The net spin moment per atom of crystals of space group P2/m: a screening for a specified value

Calculations with PBEsol in VASP 6.6.1 are used to find which of 9 crystals of space group P2/m has a net spin moment per atom of 1.017 μB to within 0.040 μB, treating one candidate at a time. The following table gives, for each candidate, the mean nearest-neighbour distance taken from earlier calculations.

```
candidate   mean nearest-neighbour distance (Å)
HfTi2VS8                                  2.380
Ni2AgAu                                   2.647
Ti2NbVS8                                  2.363
HfTi2VSe8                                 2.510
TiTa3O8                                   1.995
FeCoNiPt                                  2.539
Co4PdPt2Ru                                2.582
VFeB8                                     1.792
HfTi2VO8                                  1.952
```

Earlier results show a trend for crystals of space group P2/m: those with a larger mean nearest-neighbour distance mostly have a larger net spin moment per atom. Candidates are chosen with this in mind.

The first candidate is TiTa3O8, with a calculated net spin moment per atom of 0.057 μB. This is below the target, so a crystal with a larger mean nearest-neighbour distance is taken next. The choice is Co4PdPt2Ru, whose mean nearest-neighbour distance is 2.582 Å, and it gives 1.024 μB. This crystal is therefore the one sought, and the search ends here.